Choosing the pressure that gives GeSnO4 (Cmmm) a wanted lattice parameter b

We want the pressure at which GeSnO4 (Cmmm) has a lattice parameter b of 6.5257 Å, give or take 0.0040 Å. To find it we run PBEsol calculations with GPAW. We're limited here, because the only settings available for a run are 0, 2.5, 5 and 7.5 GPa.

First we try 0 GPa. That gives 6.5603 Å.

What we have so far is too high. Physics helps here: pressure usually shortens the lattice parameters. Following that, the next setting is 5 GPa, and it gives 6.4989 Å.

From the last two runs, a straight line suggests about 2.8 GPa. So 2.5 GPa is next, being the nearest we have, and it comes out at 6.5284 Å.

This lands close enough to 6.5257 Å, so we are done after three runs.